The aim is to find the pressure at which the lattice parameter a of Au5Sn (R32) reaches 5.138 Å, within 0.009 Å. This is determined by calculations with rev-vdW-DF2 in VASP 6.6.1. Calculations are available only at the following settings: 0, 5, 10, 15 and 20 GPa.

Starting at 20 GPa, the calculation returns 4.945 Å. It is known that pressure usually shortens the lattice parameters. As the value was too low, the search moved to 10 GPa, and the result was 5.025 Å. A linear estimate based on the last two runs points to about −4.1 GPa, and the nearest available setting, 0 GPa, yields 5.135 Å. This is within the tolerance, and the search was stopped after three runs.

The following table summarizes every run described in the text, in the sequence in which it was performed.

\begin{tabular}{lr}
\hline
pressure (GPa) & a (Å) \\
\hline
20 & 4.945 \\
10 & 5.025 \\
0 & 5.135 \\
\hline
\end{tabular}